In this exercise we ask at which biaxial strain in the (001) plane the mean nearest-neighbour distance of TiCo (CsCl type) reaches 2.5178 Å, within 0.0020 Å. We answer it with MEAM calculations in LAMMPS 22 Jul 2025. The available settings are limited to -3, -1.5, 0, +1.5 and +3 %.

As a starting point we take 0 %, which gives 2.5300 Å.

So far the result is too high. Here it helps that stretching a crystal usually moves its atoms apart. Following that, we move to -3 %, which gives 2.5104 Å.

The last two runs define a straight line that meets the target at around -1.9 %. At -1.5 %, the closest setting, we get 2.5166 Å.

We are within the tolerance now, and the search stops.